For LaGa2Rh3 (P6/mmm), we look for the biaxial strain in the (0001) plane at which the volume per atom equals 18.27 Å³ within a tolerance of 0.04 Å³. The answer is found by running MACE-MPA-0 calculations in MACE 0.3.16 at several settings. Calculations in this data set can be run only at -2, -1, 0, +1 and +2 %, and no intermediate settings are available.

The initial run is made at 0 % and gives 17.88 Å³. The value so far was too low, and since stretching a crystal usually gives it more volume, the search moved to +1 %, which gave 18.08 Å³.

A linear estimate from the last two runs places the target near +2.0 %, so the next run is made at the nearest available setting, +2 %. It yields 18.29 Å³. This is within the tolerance of the target, so the search ended here after three runs.